**The net spin moment per atom of crystals with the half-Heusler structure that contain antimony and the search for a wanted value**

We seek, among 10 crystals with the half-Heusler structure that contain antimony, a crystal with a net spin moment per atom of 2.34 μB to within 0.04 μB. Each candidate is calculated in turn with r2SCAN, using the unnamed code.

The table below gives the volume per atom of every candidate, taken from earlier calculations.

| candidate | volume per atom (Å³) |
|---|---|
| MnCuSb | 18.83 |
| FeNiSb | 16.63 |
| ErNiSb | 20.59 |
| MnPtSb | 19.99 |
| MnNiSb | 17.02 |
| GdPtSb | 24.28 |
| HoNiSb | 21.16 |
| GdNiSb | 21.59 |
| DyNiSb | 21.09 |
| TbNiSb | 21.24 |

Previous calculations on crystals with the half-Heusler structure that contain antimony indicate that the net spin moment per atom is mostly larger where the volume per atom is larger. This relation, limited to crystals with the half-Heusler structure that contain antimony, is used to choose the next candidate. Taking ErNiSb as the first candidate, we obtain a net spin moment per atom of 1.00 μB. To raise the result, a crystal with a larger volume per atom is chosen, namely GdPtSb at 24.28 Å³, and it yields 2.33 μB. With this value inside the tolerance, the crystal in question has been found.